For ScAlN2 (P3m1), I want to know at which pressure the band gap equals 3.088 eV to within 0.007 eV. I run Quantum ESPRESSO 7.5 with LDA at a series of settings to find out. For the structures I used geometries previously relaxed with PBE. For this question I am limited to the settings 0, 3, 6 and 9 GPa, and I cannot place runs between them.

At 0 GPa I get 3.068 eV. First run: extreme setting, value too low. Remaining settings lie on one side. Run at 3 GPa gives 3.103 eV. The search stops here without success. Between the neighbouring settings 0 GPa and 3 GPa, the result passes the target of 3.088 eV, but neither of them comes within the tolerance. Of the two, 3 GPa is closer, giving 3.103 eV. Linear interpolation between their results puts the target at about 1.7 GPa.